Using PBE in GPAW 26.7.0, calculate the mean nearest-neighbour distance of 13 crystals of space group P1 one by one until one comes to 1.778 Å within 0.030 Å.

The mean atomic mass of each candidate is already known:

<table>
<tr><th>candidate</th><th>mean atomic mass (u)</th></tr>
<tr><td>CsRbSb4S8</td><td>69</td></tr>
<tr><td>ScInSiGeO7</td><td>34</td></tr>
<tr><td>TaNbMo2As8</td><td>89</td></tr>
<tr><td>ZrHfTi2S8</td><td>52</td></tr>
<tr><td>Na3AgGe2S6</td><td>43</td></tr>
<tr><td>Ga2Se2S</td><td>66</td></tr>
<tr><td>Zn4Hg5Te6S3</td><td>118</td></tr>
<tr><td>CoCuAs2P2</td><td>56</td></tr>
<tr><td>ZnAl2P2I2</td><td>62</td></tr>
<tr><td>CdSiGeSnO7</td><td>40</td></tr>
<tr><td>TiSiSnO6</td><td>32</td></tr>
<tr><td>Al7Sb3AsP3</td><td>52</td></tr>
<tr><td>AlGa2As2P</td><td>58</td></tr>
</table>

In earlier results for crystals of space group P1, a larger mean nearest-neighbour distance was mostly found together with a higher mean atomic mass. This steers the choice.

First candidate: TiSiSnO6, mean nearest-neighbour distance 1.736 Å. The value is too low, so the next pick has a higher mean atomic mass. ScInSiGeO7, with 34 u, gives 1.778 Å. This is the crystal sought (target 1.778 Å). Search stopped after two runs.